The question is which of 11 crystals of space group Pmmm has a longitudinal speed of sound of 9.14 km/s, within 0.07 km/s. I answer it by calculating the candidates one after another with MACE-MPA-0 in MACE 0.3.16. For every candidate I already have the mean atomic mass, given in this table.

| candidate | mean atomic mass (u) |
|---|---|
| FeCoNiPd | 69.97 |
| CoNiCu2 | 61.18 |
| ZrHf3C3O | 84.84 |
| Nb3Al5 | 51.70 |
| Ni2CuIr | 93.29 |
| FeCoNi2 | 58.04 |
| ScZrGa2 | 68.91 |
| Y2InN3 | 55.78 |
| SiGeSnPbO8 | 46.22 |
| MnFeNi5Pt | 74.92 |
| YSc5N6 | 33.14 |

For crystals of space group Pmmm, the longitudinal speed of sound is mostly lower where the mean atomic mass is higher, according to earlier results. This guided my choice. I started with SiGeSnPbO8. Its longitudinal speed of sound comes out as 6.56 km/s. The value is too low. So the next pick is YSc5N6, whose mean atomic mass is lower, at 33.14 u. It gives 9.18 km/s. The calculation for YSc5N6 gives 9.18 km/s, which meets the target. I needed two runs.